The question is this. Which of 10 crystals of two elements has a volume per atom of 27.8 Å³, within 0.7 Å³? The volume per atom is calculated for one candidate at a time, with revPBE in the unnamed code. We already know the mean atomic mass of all candidates. It is listed below.

```
candidate           mean atomic mass (u)
GaN (rock salt)                    41.87
TiCo (CsCl type)                   53.40
SnS (Cmcm)                         75.38
HgSe (zinc blende)                139.78
CuS (rock salt)                    47.80
Ni3Si (Cu3Au type)                 51.04
AgBr (rock salt)                   93.89
SrO (rock salt)                    51.81
CrB2 (P6/mmm)                      24.54
LaS (rock salt)                    85.48
```

Among crystals of two elements, a higher mean atomic mass mostly goes with a larger volume per atom. We use this to guide the search.

The first candidate is SnS. Its volume per atom comes out as 24.9 Å³.

The result lies below the target. We therefore turn to a crystal with a higher mean atomic mass: LaS, at 85.48 u. Its value is 25.9 Å³.

A straight line through the last two results puts the target at a mean atomic mass of about 104.67 u. Of the remaining candidates, AgBr comes nearest, at 93.89 u. It gives 26.4 Å³.

Too low. We move to a higher mean atomic mass and select HgSe, with 139.78 u. There the value is 31.7 Å³.

The search ends here without a match. The results so far, together with the rule that guided the search, place the wanted crystal at a mean atomic mass between 93.89 u and 139.78 u. None of the untried candidates lies in that range. The closest result was that of AgBr, at 26.4 Å³.